Using PET-OMat-S in UPET, we calculated the shear modulus of one candidate at a time, looking among 10 crystals of space group Pmc2_1 for a value of 45 GPa within 1 GPa. The volume per atom of each candidate was already known from earlier calculations and is listed below.

<table>
<tr><th>candidate</th><th>volume per atom (Å³)</th></tr>
<tr><td>HfPdSi2</td><td>16.3</td></tr>
<tr><td>ZrPdSi2</td><td>16.5</td></tr>
<tr><td>HfWO5</td><td>17.8</td></tr>
<tr><td>HfTiPb2N4</td><td>17.3</td></tr>
<tr><td>TiCo2MoSi2</td><td>12.8</td></tr>
<tr><td>TiPdSi2</td><td>15.0</td></tr>
<tr><td>CoAgGe2</td><td>16.0</td></tr>
<tr><td>FePtB2</td><td>9.5</td></tr>
<tr><td>Fe2TeC</td><td>12.9</td></tr>
<tr><td>ZnCdSe2</td><td>26.6</td></tr>
</table>

Among crystals of space group Pmc2_1, earlier results showed that the shear modulus was mostly lower where the volume per atom was larger. The search followed this trend.

A first run was made for HfTiPb2N4, giving 33 GPa. The value lay below the target, so the search moved to a smaller volume per atom. For TiPdSi2, with 15.0 Å³, the calculation gave 45 GPa. With the value inside the tolerance around the target of 45 GPa, this crystal was the answer, found after two runs.